## Finding the share of N replaced by P that gives AlN (zinc blende) a set volume per atom

The task: find the share of N replaced by P that gives AlN (zinc blende) a volume per atom of 10.844 Å³, within 0.500 Å³. We calculate with PET-OMat-S in UPET. Only a fixed set of settings is available: 0, 25, 50, 75 and 100 %.

At 50 % the calculation gives 15.049 Å³. The value is too high. One run does not show which way to go, so we try 100 %. It gives 20.889 Å³.

We draw a straight line through the last two results. It hits the target near 14 %. We run at 25 %, the closest setting, and get 12.852 Å³. A straight line through the last two runs reaches the target at about 6 %. The nearest available setting is 0 %. It gives 10.661 Å³. This meets the target of 10.844 Å³. The search ends.

Each run from the steps above has one row in the table. The rows follow the order of the runs.

\begin{tabular}{lr}
\hline
share replaced (\%) & volume per atom (Å³) \\
\hline
50 & 15.049 \\
100 & 20.889 \\
25 & 12.852 \\
0 & 10.661 \\
\hline
\end{tabular}